**Matching a target band gap within crystals of space group F-43m**

Which of these 14 crystals of space group F-43m has a band gap of 2.691 eV, within 0.200 eV? I answered this with PBE calculations in CP2K, one candidate after another. The crystal structures were relaxed beforehand with r2SCAN, not with the method used here.

The mean atomic mass is already known for every candidate and is listed below.

| candidate | mean atomic mass (u) |
|---|---|
| BaSrZrHfO6 | 59.1 |
| BaSrHfPbO6 | 70.7 |
| NaLaHfSnO6 | 55.5 |
| LaNbAlPbO6 | 56.2 |
| Au5Sn | 183.9 |
| LiAu5 | 165.3 |
| SrCaZrTiO6 | 36.3 |
| SrCaZrSnO6 | 43.4 |
| NaLaHfPbO6 | 64.4 |
| BaSrHfGeO6 | 57.2 |
| CsRbPtCl6 | 69.6 |
| BaSrHfNbO6 | 59.2 |
| CaAu5 | 170.8 |
| KCaZrTaO6 | 44.7 |

For crystals of space group F-43m, earlier results suggest that the band gap is mostly smaller when the mean atomic mass is higher. I pick the next candidate with this in mind.

For CsRbPtCl6, the first candidate, I get 1.891 eV. To bring the value up I go to a lower mean atomic mass: KCaZrTaO6 at 44.7 u gives 2.683 eV. So this is the one, found after two runs.